## What biaxial strain in the (010) plane brings the volume per atom of Ti3VSi3Ge (Pm) to a target value

At what biaxial strain in the (010) plane does Ti3VSi3Ge (Pm) get a volume per atom of 14.43 Å³, within 0.02 Å³? Calculations with PBEsol in VASP 6.6.1 answer that. The available runs are at -1, 0, +1 and +2 %, and computing at any other setting was not possible.

First try: 0 %, which gives 14.15 Å³. So far the result is too low, and stretching a crystal usually gives it more volume. That points to +1 %, and running it gave 14.29 Å³. Drawing a straight line through the last two points puts the target near +2.0 %. At +2 %, the closest setting available, the result is 14.43 Å³. With that, the target is met within tolerance and no further runs are needed.